A density of states near the Fermi level of 0.457 states/eV per atom, to within 0.020 states/eV per atom, is wanted from among 9 crystals that contain bismuth. The density of states near the Fermi level is worked out in the unnamed code with r2SCAN+rVV10, one crystal at a time. Earlier calculations give the volume per atom of each candidate, as listed below.

| candidate | volume per atom (Å³) |
|---|---|
| ScRu2BiO6 (R3) | 11.755 |
| PdBi2 (I4/mmm) | 24.580 |
| BiI (zinc blende) | 51.484 |
| Ca2Bi2Te5 (P-3m1) | 35.158 |
| ZnBi2 (I4/mmm) | 26.843 |
| Ca2TaBiO6 (P4/mmm) | 14.690 |
| Bi3Se4 (R-3m) | 29.088 |
| Pb4Bi2O (I4/mmm) | 28.871 |
| AlGa3Bi2As2 (Cmm2) | 26.814 |

Earlier results for crystals that contain bismuth show that those with a larger volume per atom mostly have a higher density of states near the Fermi level. This guides the choice here, though the rule is drawn from crystals that contain bismuth only. For Pb4Bi2O, the first candidate, the density of states near the Fermi level is 0.192 states/eV per atom. That is too low, so next comes a crystal with a larger volume per atom: Ca2Bi2Te5, at 35.158 Å³. It gives 0.646 states/eV per atom. A straight line through the last two results puts the target at a volume per atom of about 32.541 Å³. Of those left, Bi3Se4 comes nearest (29.088 Å³) and gives 0.375 states/eV per atom. The search stops here without a result. The target was 0.457 states/eV per atom. Going by the rule and the values gathered, the volume per atom should lie between 29.088 Å³ and 35.158 Å³, yet no candidate still to be tried falls within those bounds. Bi3Se4 came closest, at 0.375 states/eV per atom.